The search looked for a volume per atom of 14.499 Å³, within 0.300 Å³, among 14 crystals that contain tantalum. Each candidate was calculated in turn in VASP 6.6.1 at the r2SCAN level.

Below, the already known mean atomic mass is listed for every candidate.

| candidate | mean atomic mass (u) |
|---|---|
| TaNb2CN2 (P-6m2) | 67.8 |
| Ta3AlC2 (P6_3/mmc) | 99.0 |
| TaNb5N6 (Cm) | 60.8 |
| Ta2VWN4 (P3m1) | 81.6 |
| KSrTaNbO6 (F-43m) | 49.7 |
| TaAlO4 (I-4m2) | 45.3 |
| Ta3Nb2VN3 (Cm) | 91.3 |
| TaBi2SbO8 (Cmmm) | 70.7 |
| HfTa2C3 (I4/mmm) | 96.1 |
| TaRu3Si2 (P4/mmm) | 90.1 |
| YTaSi2 (Pmc2_1) | 81.5 |
| Ta2WMo3 (Amm2) | 138.9 |
| ZrTaSe2 (P-6m2) | 107.5 |
| TaZn2 (cubic Laves) | 103.9 |

The choice of candidates followed earlier results for crystals that contain tantalum, in which a higher mean atomic mass mostly came with a larger volume per atom. The search began with ZrTaSe2, which gave 21.819 Å³. The value lay above the target, so KSrTaNbO6, with a lower mean atomic mass (49.7 u), followed. It gave 12.959 Å³. A straight line through the last two results put the target at a mean atomic mass of about 59.7 u. Of the remaining candidates, TaNb5N6 came nearest, at 60.8 u, and it gave 10.861 Å³. Contrary to the rule of thumb, TaNb5N6 gave a value further from the target. The mean atomic mass alone did not decide the outcome. To raise the value, TaRu3Si2 was calculated next, its mean atomic mass being 90.1 u and thus higher. The result was 13.470 Å³. The straight line through the last two points reached the target at a mean atomic mass near 101.7 u. The next candidate was therefore TaZn2, whose mean atomic mass is 103.9 u. It gave 14.598 Å³. This crystal matched the target of 14.499 Å³, and the search was ended after five runs.